Among 10 crystals that contain palladium, one with a maximum atomic spin moment of 2.9 μB to within 0.1 μB is sought. Candidates are calculated one after another, using BLYP in SIESTA. The crystal structures had been relaxed beforehand with PBE.

The table below lists the density of states near the Fermi level of each candidate, taken from earlier calculations.

```
candidate           DOS within 0.2 eV of the Fermi level (states/eV per atom)
Fe2CoPd (P4/mmm)                                                        0.718
MnFePd6 (P4/mmm)                                                        0.702
Co2PdRuGe2 (P-6m2)                                                      1.225
Ni2Pd (Immm)                                                            1.677
CoNiPd2 (P4/mmm)                                                        1.580
Co2NiPdPt2 (C2/m)                                                       1.099
Fe4Pd (R-3m)                                                            0.917
Fe2CoPd (R3m)                                                           0.890
CoNi2Pd (F-43m)                                                         1.375
Co5NiPd (Cm)                                                            1.115
```

Earlier results for crystals that contain palladium show that those with a higher density of states near the Fermi level mostly have a smaller maximum atomic spin moment. This guides the choice of candidates.

The first candidate is Co2NiPdPt2, with a calculated maximum atomic spin moment of 1.9 μB. Since the value falls short of the target, the search moves to a lower density of states near the Fermi level and takes Fe2CoPd (P4/mmm) (0.718 states/eV per atom). Its result is 2.9 μB. This meets the target within the tolerance, and the crystal sought is thus identified.